**Finding the strain along [100] under uniaxial stress that gives NiWO4 (P2/c) a chosen density**

At what strain along [100] under uniaxial stress does the density of NiWO4 (P2/c) reach 8.07 g/cm³, to within 0.01 g/cm³? We answer this with calculations using PBEsol in the unnamed code. We can carry out runs at 0, +1, +2 and +3 % and at no other settings.

Our first calculation is made at 0 %. It gives 8.17 g/cm³.

So far the value is too high. Physics gives a clear hint here: stretching a crystal usually lowers its density. Following that hint, we move to +1 % and obtain 8.13 g/cm³.

Right direction, not far enough. At +2 %, one step further, the result is 8.10 g/cm³.

By a straight-line estimate from the two latest runs, we need about +3.0 %. The closest setting is +3 %, which gives 8.07 g/cm³.

This is within the tolerance, and the search ends here after four runs.